## Setting the pressure to reach a chosen mean nearest-neighbour distance in Pb2TeSe (R-3m)

This section looks at the mean nearest-neighbour distance of Pb2TeSe (R-3m). We look for the pressure where it equals 3.061 Å, within 0.002 Å. All runs use PBEsol in Quantum ESPRESSO 7.5. The runs are limited to 0, 0.5, 1 and 2 GPa.

We start at 0.5 GPa. The result is 3.088 Å. It is known that pressure usually brings the atoms closer together. The current value is too high, so the next setting was 1 GPa. This run gave 3.078 Å. Fitting a straight line to the last two runs, we expect the target at about 1.85 GPa. We run at 2 GPa, as close as we can get. The result is 3.060 Å. This is within the tolerance of the target, so the search ends.